The task here is to find the biaxial strain in the (001) plane at which the minimum direct gap of LiC (Immm) comes to 4.478 eV, within 0.020 eV. We answer it by calculation with HSE06@PBE in GPAW 26.7.0. All crystal structures were first relaxed with a different method, namely PBE, and then used in these calculations. Only a discrete set of settings can be examined here, namely -2, -1, 0, +1 and +2 %.

We begin at -1 % and obtain 4.566 eV.
That lies above the target, but from one point we cannot yet tell the direction. A second run at 0 % gives 4.651 eV.
A linear estimate from the last two runs places the target near -2.0 %. We take the nearest available setting, -2 %, and obtain 4.485 eV.
This lies within the tolerance of the target, so the search ends after three runs.

Taken together, the runs just described form the sequence shown in the table below.

```
strain (%)  minimum direct gap (eV)
-1                            4.566
0                             4.651
-2                            4.485
```